**Finding the share of Al replaced by Ga that gives AlBPN (P-6m2) the volume per atom we want**

Suppose we want the volume per atom of AlBPN (P-6m2) to be 13.7 Å³, give or take 0.1 Å³. What share of Al replaced by Ga is needed? Calculations with PBEsol+D3(BJ), using GPAW, will tell us. Runs are possible at 0, 33.3, 66.7 and 100 %, and at no other settings in between or beyond these.

A first run at 100 % returns 14.3 Å³.

Our first run sat at one end of the range of settings, and the value it gave was too high. The only way forward is towards the other end, so we try 33.3 % next and obtain 13.7 Å³.

That falls within the tolerance, and the search is complete.